Searching crystals that contain tungsten for a target mean nearest-neighbour distance

The task: find one of 11 crystals that contain tungsten whose mean nearest-neighbour distance is 2.48 Å, within 0.01 Å. We calculate candidates one by one with rev-vdW-DF2 in VASP 6.6.1.

The table gives the known mean atomic mass of each candidate.

\begin{tabular}{lr}
\hline
candidate & mean atomic mass (u) \\
\hline
W4TeSe3S4 (Pm) & 102.34 \\
PdWO4 (Cmmm) & 59.04 \\
Ti2VWSi8 (C222) & 46.27 \\
W2Se3S (P3m1) & 106.11 \\
W4Te7Se (Pm) & 142.29 \\
WMo3Te7Se (P3m1) & 120.32 \\
WMoSe3S (Pm) & 91.46 \\
WSnSe4 (Pmn2\_1) & 103.07 \\
W2SeS3 (Pm) & 90.47 \\
W3MoTe8 (Imm2) & 139.02 \\
TaWMo2Se8 (Pmm2) & 99.04 \\
\hline
\end{tabular}

Earlier data on crystals that contain tungsten show a trend. Those with a higher mean atomic mass mostly also have a larger mean nearest-neighbour distance. We let this trend guide the search.

1. The first candidate is WMo3Te7Se. Its mean nearest-neighbour distance comes out as 2.70 Å.
2. Above the target. Next comes W2SeS3, with a lower mean atomic mass of 90.47 u. It gives 2.44 Å.
3. The last two results give a linear estimate: a mean atomic mass of about 95.06 u. We take WMoSe3S, at 91.46 u, as the nearest remaining candidate. It gives 2.48 Å.

So this crystal is the one we want. The search ends.